At which biaxial strain in the (0001) plane does the density of WMo3Se5S3 (P3m1) reach 6.90 g/cm³, within 0.01 g/cm³? Calculations with PBE+D3(BJ) in VASP 6.6.1 answer this. Each run must use one of the following settings: 0, +0.8, +1.6 and +2.4 %.

A first run at 0 % yields 7.08 g/cm³. With the value too high, the search moves toward +1.6 % because stretching a crystal usually lowers its density. That run gives 6.90 g/cm³. The result lies within the tolerance of the target, and the search stops after two runs.